This page tracks a search among 10 crystals that contain rubidium. The goal is an elastic constant C13 of 6.9 GPa, give or take 1.0 GPa. Candidates are calculated one by one with MACE-MPA-0 in MACE.

The table below shows the volume per atom for each candidate. These values come from earlier calculations.

```
candidate,volume per atom (Å³)
RbBiTe2 (P6_3/mmc),40.00
Rb3K3Bi2 (P-6m2),49.76
RbScCuN2 (P-4m2),19.32
RbVCuN2 (P-4m2),16.80
RbAuTe2 (P6_3/mmc),33.47
Rb4AuRhC4 (P-3m1),26.67
RbMnCuN2 (P-4m2),16.59
RbKNb2O6 (R3m),14.07
Cs2Rb2Br2O (I4/mmm),41.50
RbHf2InO6 (P4/mmm),15.37
```

In earlier results for crystals that contain rubidium, candidates whose volume per atom is larger mostly have an elastic constant C13 that is lower. We rely on this when choosing.

The first candidate is RbMnCuN2. Its elastic constant C13 comes out as 16.3 GPa.

Above target. The next choice is Rb4AuRhC4, with a larger volume per atom of 26.67 Å³. Its result is 8.2 GPa.

Since the value is too high, we look for a larger volume per atom. RbAuTe2 has 33.47 Å³. It gives 22.6 GPa.

Against expectation, RbAuTe2 lands further from the target. Other factors besides the volume per atom play a role. Since the value is too high, we look for a larger volume per atom. Rb3K3Bi2 has 49.76 Å³. It gives 4.4 GPa.

The value falls short. Cs2Rb2Br2O has a smaller volume per atom, namely 41.50 Å³. We calculate it and get 6.3 GPa.

This crystal matches the target within the tolerance. The search is done.